Which biaxial strain in the (100) plane gives HfWO5 (Pm) a strain normal to the plane of 0.400 %, within 0.090 %? Calculations with PBE in VASP 6.6.1 settle this. We can run the calculations only at -1.5, -0.75, +0.75 and +1.5 %.

We begin with -1.5 %, which gives 0.948 %. The current value is too high. Physics tells us that a crystal that is stretched in a plane usually gets thinner across it. On that basis we pick +0.75 % next and get -0.462 %. A straight line through the last two runs reaches the target at about -0.63 %. The nearest available setting is -0.75 %, which gives 0.453 %. This meets the target of 0.400 % within the tolerance, which ends the search after three runs.

For reference, the next table shows each run from this page in the order in which it was made.

| strain (%) | normal strain (%) |
|---|---|
| -1.5 | 0.948 |
| 0.75 | -0.462 |
| -0.75 | 0.453 |